The biaxial strain in the (0001) plane needed for a given volume per atom of TiCoNiSi3 (R3m)

Calculations with PET-OMat-S in UPET 0.3.1 are used to find at which biaxial strain in the (0001) plane the volume per atom of TiCoNiSi3 (R3m) equals 13.904 Å³, within 0.030 Å³. Calculations are available only at -2, -1, 0, +1 and +2 %.

A first run at 0 % yields 13.771 Å³. So far the value is too low. It is known that stretching a crystal usually gives it more volume, and this points to +1 % as the next setting. The calculation there gives 13.910 Å³. The result is within the tolerance, and with that the search is complete after two runs.